Among 10 crystals with the half-Heusler structure, one with an elastic constant C11 of 198.22 GPa within 7.00 GPa is sought. Candidates are calculated one after another using r2SCAN in the unnamed plane-wave code. From earlier calculations, the candidates have the following values of volume per atom.

| candidate | volume per atom (Å³) |
|---|---|
| MnPdSb | 19.92 |
| ZnGaAu | 18.39 |
| YNiBi | 22.36 |
| NbNiSi | 14.96 |
| TiAlCu | 16.08 |
| AlCuRh | 14.95 |
| TiNiSi | 14.18 |
| VCoSi | 12.98 |
| ScAuGe | 20.19 |
| NbRuSi | 17.00 |

The choice of candidates rests on a trend seen in earlier results for crystals with the half-Heusler structure, where a larger volume per atom mostly comes with a lower elastic constant C11. The first candidate is TiNiSi, with an elastic constant C11 of 295.04 GPa. Since the result is too high, ZnGaAu is chosen next for its larger volume per atom (18.39 Å³). Its calculation yields 104.33 GPa. By a linear estimate, the target corresponds to a volume per atom of about 16.32 Å³. TiAlCu, whose volume per atom of 16.08 Å³ is nearest among the remaining candidates, yields 198.73 GPa. The result matches the target of 198.22 GPa within the tolerance, so this is the crystal that was looked for.